Screening crystals that contain sulfur by density

We look for a crystal with a density of 7.0 g/cm³ within 0.2 g/cm³ among 14 crystals that contain sulfur. Each candidate gets its own LDA calculation in SIESTA. We start from the known mean atomic mass of all candidates:

```
candidate           mean atomic mass (u)
Cd2HgSeS2 (P3m1)                      95
CuS (P6_3mc)                          48
Nb3WTeSe4S3 (Cm)                      84
CdZnS2 (P3m1)                         60
TlNi2S2 (I4/mmm)                      77
Mo4TeSe4S3 (Pm)                       77
HfS2 (CdI2 type)                      81
Bi8Se3S (P3m1)                       162
Cu2HgSiS4 (Pmn2_1)                    61
NaLi2S3 (Amm2)                        22
GaTlS2 (P-6m2)                        85
BaSiSO6 (F-43m)                       33
Mo4Se5S3 (Pm)                         73
Mg2TeS (Cm)                           52
```

Earlier results for crystals that contain sulfur show that those with a higher mean atomic mass mostly have a higher density. We use this to guide the choice. A first calculation for CdZnS2 yields 4.7 g/cm³. The result falls short of the target. Next comes Cd2HgSeS2, whose mean atomic mass is higher at 95 u, and it yields 6.2 g/cm³. That is too low, so we take a crystal with a higher mean atomic mass: Bi8Se3S, with 162 u. It gives 9.1 g/cm³. The search uses three runs in total. Its results and its guiding rule narrow the mean atomic mass down to the range between 95 u and 162 u. The list of untried candidates contains nothing in that range, so we end the search with Cd2HgSeS2 as the closest case, at 6.2 g/cm³.